The target was a maximum zone-centre phonon frequency without LO shift of 878.51 cm⁻¹, within 20.00 cm⁻¹, among 11 crystals of space group Cm. Each candidate was calculated separately with PET-OMAD-S in UPET. The mean atomic mass was already known for every candidate, as listed below.

| candidate | mean atomic mass (u) |
|---|---|
| Zr2SiGe3N8 | 39 |
| NbW3CN3 | 87 |
| TiTa2Nb2C5 | 66 |
| In5Bi2AsP2 | 113 |
| InP2N3 | 36 |
| TaSi2Ge2C | 66 |
| Ga6Sb5P | 88 |
| Al2In3SbP4 | 64 |
| Sn5Pb5Te4S6 | 117 |
| In5AsP2N2 | 74 |
| Ga2In2AsN3 | 61 |

For crystals of space group Cm, earlier results showed that the maximum zone-centre phonon frequency without LO shift was mostly lower where the mean atomic mass was higher. The search made use of this.

The first candidate was Al2In3SbP4, with a maximum zone-centre phonon frequency without LO shift of 416.93 cm⁻¹.

The value lay below the target. Zr2SiGe3N8, with a lower mean atomic mass of 39 u, was calculated next and gave 881.73 cm⁻¹.

This crystal met the tolerance, and the search stopped after two runs.